The task is to find, among 10 crystals of space group Pm-3m, one whose maximum zone-centre phonon frequency without LO shift is 643.95 cm⁻¹, within 20.00 cm⁻¹. Candidates are calculated one after another with PBEsol in VASP. We start from the volume per atom of each candidate, known from earlier calculations:

```
candidate  volume per atom (Å³)
Ca3ZnSe4                 23.894
CaGa6                    29.276
Ti3AlN                   13.654
YRh3B                    14.287
CaAl6                    32.744
Sc3AlC                   17.879
Ti3AuC                   14.133
Li3SbTe4                 25.456
Mg3AsH3                  16.798
CaB6                     10.061
```

We choose candidates with one rule in mind: in earlier results for crystals of space group Pm-3m, those with a larger volume per atom mostly had a lower maximum zone-centre phonon frequency without LO shift.

1. The calculation for Li3SbTe4, our first candidate, gives a maximum zone-centre phonon frequency without LO shift of 283.66 cm⁻¹.
2. The result is below the target, which points to a crystal with a smaller volume per atom. For Mg3AsH3, with a volume per atom of 16.798 Å³, the value obtained is 600.97 cm⁻¹.
3. A linear estimate based on the last two results gives a volume per atom of about 15.625 Å³. The closest remaining candidate, YRh3B with 14.287 Å³, gives 547.57 cm⁻¹.
4. Contrary to the rule of thumb, YRh3B takes us further from the target. The volume per atom is clearly not the only factor, and we continue. Because the result is too low, Ti3AlN is calculated next. Its volume per atom of 13.654 Å³ is smaller, and it yields 648.68 cm⁻¹.

That matches the target within the tolerance. This crystal is the one we were looking for.